**Finding a target volume per atom for InGaZnO4 (R3m) by varying the biaxial strain in the (10-10) plane**

At which biaxial strain in the (10-10) plane does the volume per atom of InGaZnO4 (R3m) reach 11.77 Å³, within 0.01 Å³? We answer this with calculations using PBEsol in VASP 6.6.1. Runs are available at -1, -0.5, 0, +0.5 and +1 % and at no other settings.

To begin, we try 0 %. The result is 11.71 Å³. The value so far is too low. We know that stretching a crystal usually gives it more volume, so the next setting to try is +1 %. It gives 11.82 Å³. A linear estimate from the last two runs points to about +0.55 %. The nearest setting available is +0.5 %, and there the result is 11.77 Å³. This lies within the tolerance, so we are done.